This page records a search for the biaxial strain in the (0001) plane that gives Ba2NF (P-3m1) a mean nearest-neighbour distance of 2.8172 Å, within 0.0030 Å. All runs were made with PBE in SIESTA 5.4.2. Runs may be carried out at 0, +1.5, +3 and +4.5 %, and at no other settings.

The first run is made at 0 %, and 2.7962 Å is obtained.
It is known that stretching a crystal usually moves its atoms apart. With the current value too low, the search was therefore moved to +1.5 %, which gave 2.8179 Å.
The result lies close enough to the target, and no further runs are needed. In total, two runs were made.